To find a crystal with a lattice parameter a of 4.0383 Å, within 0.0300 Å, candidates from a set of 13 crystals of space group P3m1 are calculated one by one. The calculations use PBE+D3(BJ) in SIESTA 5.4.2.

The table below lists the mean atomic mass of each candidate, which was known before the search began.

| candidate | mean atomic mass (u) |
|---|---|
| In4Se3S | 91.0 |
| Ga3InTeSe3 | 86.1 |
| AlGa3In2Sb6 | 99.7 |
| Ga4Se3S | 68.5 |
| Cd4SeS3 | 78.1 |
| MgZn3Se2S2 | 55.3 |
| AlGa3In2P6 | 54.3 |
| ZnCdHgS3 | 79.1 |
| Al4Se3S | 47.1 |
| SiSnC2 | 42.7 |
| LaLuO3 | 72.4 |
| Al4TeSe2S | 53.2 |
| SiC | 20.0 |

The choice of candidates is guided by earlier results for crystals of space group P3m1. In these, a higher mean atomic mass has mostly come with a larger lattice parameter a.

For the first candidate, Al4TeSe2S, the calculation gives 3.7900 Å.

The last result is too low, so a crystal with a higher mean atomic mass is next: Ga4Se3S, whose mean atomic mass is 68.5 u. It gives 3.7538 Å.

Ga4Se3S did not follow the rule of thumb: its result lies further from the target. The mean atomic mass is therefore not all that matters. The search goes on. To bring the result up, the search picks a crystal with a higher mean atomic mass: Ga3InTeSe3 (86.1 u). It gives 3.9353 Å.

A linear estimate from the last two results places the target near a mean atomic mass of 96.1 u. The closest remaining candidate is AlGa3In2Sb6, at 99.7 u. It gives 4.4588 Å.

Drawing a straight line through the last two points gives a mean atomic mass of roughly 88.8 u for the target, and the nearest remaining candidate, In4Se3S (91.0 u), yields 4.0183 Å.

It matches the target of 4.0383 Å, so the search ends here.